We search 8 point defects in crystals that contain indium for one with a gap between filled and empty levels of 0.404 eV, within 0.020 eV. Each candidate is calculated in turn with r2SCANh in the unnamed code. The table below lists the change in volume per atom of each candidate, taken from earlier calculations.

| candidate | crystal structure | defect | change in volume (%) |
|---|---|---|---|
| In3AgP2Se2 | P-4m2 | Tl-doped, cell of 32 atoms | 0.4 |
| GaInTe2 | I4/mcm | 25% S | -4.8 |
| InAs | zinc blende | 12.5% B | -7.7 |
| InN | wurtzite | Na-doped, cell of 48 atoms | 0.8 |
| InCuSe2 | I-42d | Sc-doped, cell of 32 atoms | -0.1 |
| ZnIn2SnAs4 | I-42m | P-doped, cell of 32 atoms | -0.7 |
| CrIn2TeO8 | Cmmm | F-doped, cell of 24 atoms | 1.0 |
| MgInAg2F7 | Imma | Hg-doped, cell of 44 atoms | -0.1 |

In earlier results for point defects in crystals that contain indium, a larger change in volume per atom usually came with a larger gap between filled and empty levels. The search makes use of this. The search begins with F-doped CrIn2TeO8. Its calculated gap between filled and empty levels is 1.378 eV. We need a lower value, so we choose InAs with 12.5% B with its smaller change in volume per atom of -7.7 %. It gives 0.272 eV. Too low, so we pick a larger change in volume per atom. For P-doped ZnIn2SnAs4, with -0.7 %, we get 0.719 eV. Linear estimation from the last two results points to a change in volume per atom of about -5.6 %. Next is GaInTe2 with 25% S, closest at -4.8 %, giving 0.403 eV. The search ends here, since this crystal is the one sought.